## The volume per atom of crystals of space group Cm: locating a crystal with a wanted value

Among 14 crystals of space group Cm, the one with a volume per atom of 12.2 Å³ is to be found, to within 0.7 Å³. The candidates are calculated one at a time in UPET 0.3.1 with PET-MAD-S 1.6.

The table below gives the known mean atomic mass of all candidates.

\begin{tabular}{lr}
\hline
candidate & mean atomic mass (u) \\
\hline
SiGe3Sn4 & 90.1 \\
Ta3VSe10 & 98.8 \\
AlGaIn2As4 & 78.3 \\
ZnGaAuSe3 & 94.8 \\
CsNa3Se6 & 67.6 \\
TiNbO4 & 34.1 \\
GaIn4Sb3As2 & 104.4 \\
K8Sb5P & 68.0 \\
Zn4TeSe3 & 78.3 \\
ZrSi4Ge4C & 50.6 \\
ScAl4InN6 & 29.3 \\
TiCu4GeSe3S3 & 59.0 \\
Al3Ga3BiSb3As2 & 84.5 \\
Al5InAs3P3 & 47.3 \\
\hline
\end{tabular}

From earlier results it is known that, for crystals of space group Cm, the volume per atom is mostly larger when the mean atomic mass is higher. This rule, which is limited to crystals of space group Cm, is followed here. First, ZnGaAuSe3 is calculated, and a value of 24.0 Å³ is found. This result is too high, so a crystal with a lower mean atomic mass is chosen next: TiCu4GeSe3S3, whose mean atomic mass is 59.0 u. It gives 19.9 Å³. A lower mean atomic mass should bring the value down, so TiNbO4 is chosen, with 34.1 u. Its result is 12.6 Å³. The crystal that was sought has thus been found.